Aim of this series: the biaxial strain in the (001) plane giving Zn4CdO5 (Cm) a mean nearest-neighbour distance of 2.029 Å within 0.001 Å, found from runs with MACE-MPA-0 in MACE 0.3.16. Only the settings -1.6, -0.8, 0, +0.8 and +1.6 % were available for runs.

First run at 0 %: 2.022 Å. So far the result was too low. It is known that stretching a crystal usually moves its atoms apart. On that basis +0.8 % was chosen next. It gave 2.026 Å.

A straight line through the last two runs reached the target at about +1.40 %. The nearest available setting was +1.6 %, which gave 2.030 Å. This result was close enough to the target of 2.029 Å, within the tolerance, and the search was finished.